The task here is to find the biaxial strain in the (001) plane at which the effective hole mass of SiGe3O8 (C2) comes to 2.555 mₑ, within 0.007 mₑ. We answer it by calculation with PBEsol in GPAW 26.7.0. The structures used here are not relaxed with the present method but had been relaxed earlier with r2SCAN. We are restricted to the settings -1, 0, +1 and +2 %, since these are the only ones for which calculations can be run.

Starting at 0 %, we find 2.599 mₑ. The value is too high. Since one run alone does not show which way to go, we make a second at +2 %, which gives 2.687 mₑ. The last two runs, joined by a straight line, point to roughly −1.0 %. At −1 %, the nearest available setting, the result is 2.552 mₑ. That is within the tolerance, and the search stops here.